Which of 8 crystals that contain tellurium has a Fermi velocity of 4.0 ×10⁵ m/s, to within 0.1 ×10⁵ m/s? Calculations with LDA in SIESTA, one candidate at a time, answer this. The geometries used here come from an earlier relaxation with PBE+D3(BJ). The following table lists the candidates together with their mean atomic mass, known beforehand.

| candidate | structure | mean atomic mass (u) |
|---|---|---|
| ZrTeSe | P3m1 | 99 |
| TaTe2 | R-3m | 145 |
| BiTe | rock salt | 168 |
| SnTeSe | P3m1 | 108 |
| NiTeSe | P3m1 | 88 |
| VTeSe | P3m1 | 86 |
| IrTe2 | CdI2 type | 149 |
| HfTeS | P3m1 | 113 |

Among crystals that contain tellurium, a higher mean atomic mass has mostly gone with a higher Fermi velocity in earlier results. We use this to choose the next candidate.

1. The first candidate is TaTe2, and its Fermi velocity comes out as 5.0 ×10⁵ m/s.
2. Too high, then, so we look for a lower mean atomic mass and pick HfTeS (113 u). The result is 4.0 ×10⁵ m/s.

This is the crystal we were looking for, so the search ends here.